**Finding the biaxial strain in the (11-20) plane that gives Zn2In2CdO6 (R3m) a target density**

We want the biaxial strain in the (11-20) plane at which Zn2In2CdO6 (R3m) has a density of 6.353 g/cm³, to within 0.009 g/cm³. The runs use PBEsol in VASP. The available settings are -1.6, -0.8, 0, +0.8 and +1.6 %. There are no runs at any other setting.

The first calculation, at 0 %, yields 6.370 g/cm³. The value so far is too high. Since stretching a crystal usually lowers its density, the next setting to try is +1.6 %, on the side that this points to. It gives 6.280 g/cm³. The results at 0 % and +1.6 % bracket the target. We try +0.8 %, which lies between them: 6.326 g/cm³. 0 % and +0.8 % are neighbouring settings, and the target of 6.353 g/cm³ lies between their results. Neither result is within the tolerance, so no setting qualifies. The closest is 0 %, at 6.370 g/cm³. A straight line between the two results reaches 6.353 g/cm³ at about +0.31 %.

Written out in one place, the runs above in the order they were made:

| strain (%) | density (g/cm³) |
|---|---|
| 0 | 6.370 |
| 1.6 | 6.280 |
| 0.8 | 6.326 |